Exercise: which of 8 crystals of space group P-62m that contain bismuth has a volume per atom of 29.98 Å³, within 0.40 Å³? The volume per atom is calculated one candidate at a time with MACE-MPA-0 in MACE. For all candidates, the mean atomic mass is available beforehand:

| candidate | mean atomic mass (u) |
|---|---|
| Hf12CoAgBi4 | 175 |
| GaBi5 | 186 |
| Hf3Bi2S3 | 131 |
| Hf6CoBi2 | 172 |
| SnBi5 | 194 |
| InBi5 | 193 |
| PbBi5 | 209 |
| Hf6AgBi2 | 177 |

Among crystals of space group P-62m that contain bismuth, a higher mean atomic mass mostly goes with a larger volume per atom, according to earlier results. The search uses this rule.

A first calculation, for Hf6CoBi2, yields a volume per atom of 21.31 Å³.

The result is below target, so a higher mean atomic mass is called for. PbBi5 has 209 u and comes out at 31.81 Å³.

A linear estimate based on the last two runs points to a mean atomic mass of about 203 u. SnBi5, at 194 u, is the nearest remaining choice and gives 31.21 Å³.

The value exceeds the target, so the choice moves to a lower mean atomic mass. GaBi5 (186 u) gives 30.22 Å³.

The result meets the target of 29.98 Å³, so this is the crystal that was looked for.